The task is to identify, among 10 crystals of space group R-3m, a crystal whose minimum direct gap equals 4.989 eV within 0.100 eV. Calculations are performed with mBJ in VASP for one candidate at a time. The structures used here were not relaxed in the present calculations but had previously been relaxed with PBEsol.

Already available for every candidate is the mean atomic mass, listed in the following table.

\begin{tabular}{lr}
\hline
candidate & mean atomic mass (u) \\
\hline
KRhO2 & 44 \\
Zn2Al3GaO8 & 29 \\
YOF & 41 \\
Hf5SiN8 & 74 \\
LaOF & 58 \\
Ge5SnN8 & 42 \\
YSc2In2N5 & 48 \\
CdCN2 & 38 \\
NaCoO2 & 28 \\
Mg3ZnO4 & 25 \\
\hline
\end{tabular}

The choice of candidate follows a trend seen in earlier results for crystals of space group R-3m: where the mean atomic mass is higher, the minimum direct gap is mostly smaller.

The calculation for Zn2Al3GaO8, the first candidate, yields 5.466 eV.

The result is above the target, so we continue with YOF, a candidate with a higher mean atomic mass (41 u), and obtain 6.646 eV.

Contrary to the guiding rule, YOF moved the result away from the target, indicating that more than the mean atomic mass is involved. We continue with the remaining candidates. To bring the value down toward the target, a crystal with a higher mean atomic mass is chosen next: LaOF, at 58 u, which gives 4.989 eV.

With this value inside the tolerance, the crystal sought has been found, and the search ends after three runs.